The task is to find the number of layers at which BN (P6_3/mmc) has a minimum direct gap of 5.399 eV, within 0.005 eV. I use r2SCAN+rVV10 in VASP for the calculations. For this exercise, runs are possible at 1, 2, 3 and 5 layers only.

The first calculation is at 5 layers. It gives 5.322 eV. Too low on the first run, at a setting that cannot be pushed further: so the remaining candidates all lie on one side. The next run uses 2 layers and gives 5.399 eV. That is within the tolerance, which ends the search.